### Crystals that contain sulfur: selection by formation energy

Calculations with RPA@r2SCAN in VASP, made for one candidate at a time, are used to identify which of 10 crystals that contain sulfur has a formation energy of -0.51 eV/atom, within 0.06 eV/atom. The geometries come from an earlier relaxation with HSE06.

The mean atomic mass is already known for every candidate and is listed below.

```
candidate,mean atomic mass (u)
MgHgS2 (P3m1),72
AgAsSeS (R3m),73
CaMg2S3 (P-3m1),31
MgS (rock salt),28
AlCdPS (R3m),51
AlAgS2 (P3m1),50
MgCdS2 (P3m1),50
GaCuS2 (R-3m),49
AlGaAg2S4 (P3m1),55
HgPbS2 (P-4m2),118
```

Earlier results for crystals that contain sulfur show that those with a higher mean atomic mass mostly have a higher formation energy, and this guides the choice.

1. As a starting point, CaMg2S3 is calculated, giving a formation energy of -2.03 eV/atom.
2. The value is below the target. Moving to a higher mean atomic mass, the search turns to AgAsSeS (73 u), which gives -0.09 eV/atom.
3. From a straight line through the two latest points, a mean atomic mass of about 64 u is expected to meet the target. Next comes MgHgS2, whose mean atomic mass of 72 u is the closest available, with a result of -1.00 eV/atom.

The search ended without a match. Based on the results gathered and the rule that guided the search, the wanted crystal was expected to have a mean atomic mass between 72 u and 73 u, yet none of the untried candidates fell within that range. The closest result was that of AgAsSeS, at -0.09 eV/atom.